The aim was to find the strain along [001] under uniaxial stress at which the band gap of Si3SnC4 (Amm2) reached 0.783 eV, within 0.010 eV. This was done with revPBE calculations in VASP. Runs were possible at 0, +1.5, +3 and +4.5 % and at no intermediate or further settings.

The first run, at 0 %, gave 0.864 eV.

Since the first run was at the limit of the range and gave too high a value, every remaining candidate lay on one side of it. The following run used +1.5 % and returned 0.781 eV.

The result lay within the tolerance of the target, so the search for 0.783 eV was complete after two runs.